## Which of the crystals of three elements has the wanted minimum direct gap

Which of 13 crystals of three elements has a minimum direct gap of 1.835 eV, within 0.100 eV? The minimum direct gap is calculated with PW91 in GPAW, one candidate at a time. The crystal structures had been relaxed with PBE before these calculations. Below, the known mean atomic mass is given for each candidate.

<table>
<tr><th>candidate</th><th>mean atomic mass (u)</th></tr>
<tr><td>Hf2In2O7 (C2/m)</td><td>64</td></tr>
<tr><td>ZrSi2O6 (C222)</td><td>27</td></tr>
<tr><td>NaGaSe2 (I4/mcm)</td><td>63</td></tr>
<tr><td>Li3PTe4 (I-42m)</td><td>70</td></tr>
<tr><td>Mg2SeS (P3m1)</td><td>40</td></tr>
<tr><td>Tl3PBr6 (Fm-3m)</td><td>112</td></tr>
<tr><td>InCuO2 (R-3m)</td><td>53</td></tr>
<tr><td>AlAgS2 (I-42d)</td><td>50</td></tr>
<tr><td>RbAgSe (I4/mmm)</td><td>91</td></tr>
<tr><td>YAlO3 (cubic perovskite)</td><td>33</td></tr>
<tr><td>LuGaO3 (C2/m)</td><td>59</td></tr>
<tr><td>RbAgS (I4/mmm)</td><td>75</td></tr>
<tr><td>RbAgO (I4/mmm)</td><td>70</td></tr>
</table>

Guiding the choice here is a trend from earlier results for crystals of three elements, in which a higher mean atomic mass mostly comes with a smaller minimum direct gap. For the first candidate, Mg2SeS, the result is 2.757 eV. LuGaO3 follows, as its mean atomic mass of 59 u is higher and the last result was too high. The result is 2.768 eV. The result for LuGaO3 moved away from the target, against the rule of thumb, so mean atomic mass is not all that counts. The search goes on. RbAgS follows, as its mean atomic mass of 75 u is higher and the last result was too high. The result is 1.957 eV. Since the result is too high, RbAgSe is chosen for its higher mean atomic mass (91 u). It gives 1.816 eV. This is within the tolerance of the target, so this crystal is the one sought.